## Screening films that contain phosphorus by electron affinity

Using PBEsol in VASP, we calculate the electron affinity of candidates from a set of 10 films that contain phosphorus, one at a time, until one lies within 0.060 eV of 4.147 eV. Here are the band gaps of the candidates, all from earlier calculations.

| candidate | crystal structure | film | band gap (eV) |
|---|---|---|---|
| OsP2(010) | Pnnm | 8.8 Å | 0.0 |
| Al2GaInP4(11-20) | R3m | 5.9 Å | 0.5 |
| Ga5SbAs2P2(100) | Imm2 | 8.0 Å | 0.6 |
| Ga2InAsP2(010) | Imm2 | 8.0 Å | 0.8 |
| Al5As4P(010) | Cm | 4.0 Å | 1.9 |
| AlIn4As3P2(100) | C2 | 14.0 Å | 0.9 |
| Sr2InPO6(110) | Fm-3m | 10.9 Å | 0.2 |
| Al6Sb3AsP2(010) | Cm | 12.4 Å | 0.5 |
| K4ZnAsP(11-20) | R3m | 5.6 Å | 0.6 |
| AlIn3As2P2(010) | Cm | 10.4 Å | 0.9 |

The choice is guided by what earlier results show for films that contain phosphorus: where the band gap is larger, the electron affinity is mostly smaller. The first candidate is Al6Sb3AsP2(010), and its electron affinity comes out as 4.377 eV. To bring the result down, we choose Ga5SbAs2P2(100), whose band gap of 0.6 eV is larger. Its result is 4.105 eV. This is the one we were looking for, found after two runs.